## Matching a target volume per atom within crystals that contain strontium

We search 14 crystals that contain strontium for a volume per atom of 31.50 Å³ within 2.00 Å³, computing one candidate at a time with LDA in VASP. The table gives the mean atomic mass, already known, for every candidate.

| candidate | mean atomic mass (u) |
|---|---|
| SrBr2 (P-6m2) | 82.48 |
| SrTl3 (Cu3Au type) | 175.19 |
| SrMg (P-3m1) | 55.96 |
| SrAl4 (I4/mmm) | 39.11 |
| BaSr (Cmmm) | 112.48 |
| SrO (NiAs type) | 51.81 |
| SrIrS3 (cubic perovskite) | 75.20 |
| SrMg (zinc blende) | 55.96 |
| SrAgO3 (cubic perovskite) | 48.70 |
| Sr2Pt (antifluorite) | 123.44 |
| BaSrMgWO6 (F-43m) | 52.91 |
| SrCd3 (Fm-3m) | 106.21 |
| Sr2SeS (R-3m) | 71.57 |
| SrSn2As2 (R-3m) | 94.98 |

We pick candidates with a simple rule that holds for crystals that contain strontium: a higher mean atomic mass usually comes with a larger volume per atom.

The first candidate is SrAl4, and its volume per atom comes out as 21.16 Å³. To raise the value, you take SrIrS3, with a higher mean atomic mass (75.20 u), and obtain 20.35 Å³. With SrIrS3, the value moves the wrong way. The mean atomic mass does not tell the whole story, so you keep searching. To raise the value, you take SrCd3, with a higher mean atomic mass (106.21 u), and obtain 23.56 Å³. Since the value falls short of the target, Sr2Pt comes next, with a higher mean atomic mass of 123.44 u. It gives 30.82 Å³. That matches the target of 31.50 Å³, and the search ends after four runs.